**Selection of a crystal by band gap among crystals that contain gallium**

This section searches 10 crystals that contain gallium for a band gap of 3.119 eV, within 0.100 eV. Calculations are done individually with CP2K, using PBE. Structures were taken from a prior relaxation with PBEsol. The following table lists the candidates with their mean atomic masses, which are known beforehand.

```
candidate,structure,mean atomic mass (u)
Ga2O3,R-3c,37.5
GaIn3O6,Pm,51.0
TaGaO4,I-4m2,52.4
GaInTl2Se4,P2/m,113.6
GaCuS2,P3m1,49.3
Ga3In2As5,R3m,81.3
AlGa4Sb5,R3m,91.5
Y4AlGaAs6,P3m1,75.2
ScGa3O6,R3,35.0
AlGa2InBi2As2,Pm,106.1
```

In earlier results for crystals that contain gallium, mean atomic mass and band gap mostly change in opposite directions. Candidates are chosen accordingly.

GaInTl2Se4 is calculated first and gives 0.000 eV. Below target. Next is GaCuS2, with a lower mean atomic mass (49.3 u). Result: 0.000 eV. The result falls short of the target. The next candidate has a lower mean atomic mass: ScGa3O6 (35.0 u), which gives 3.321 eV. A straight line through the last two results puts the target at a mean atomic mass of about 35.9 u. Of the remaining candidates, Ga2O3 comes nearest (37.5 u), and it gives 2.679 eV. Search status: closed, no match. Expected mean atomic mass of the wanted crystal: 35.0 u to 37.5 u, as inferred from the completed runs and the search rule. Untried candidates in this interval: none. Closest result: ScGa3O6, with 3.321 eV.